Adjusting the strain along [111] under uniaxial stress to set the minimum direct gap of CaRh2O4 (spinel)

Calculations with HSE06@PBE in GPAW were made to find at which strain along [111] under uniaxial stress the minimum direct gap of CaRh2O4 (spinel) would come to 2.975 eV, with a tolerance of 0.006 eV. The calculations started from structures that had already been relaxed with PBE. Only the settings 0, +1.5, +3 and +4.5 % were open to calculation.

Starting at 0 %, the calculation gave 3.013 eV. The first run used the extreme setting at one end of the available range, and its value was already too high. Only settings on one side of it could therefore bring the value down, and the next run used +1.5 %, which gave 2.973 eV. This result met the target of 2.975 eV within the tolerance, which ended the search after two runs. Interpolating between the runs, exactly 2.975 eV would have been reached at about +1.42 %.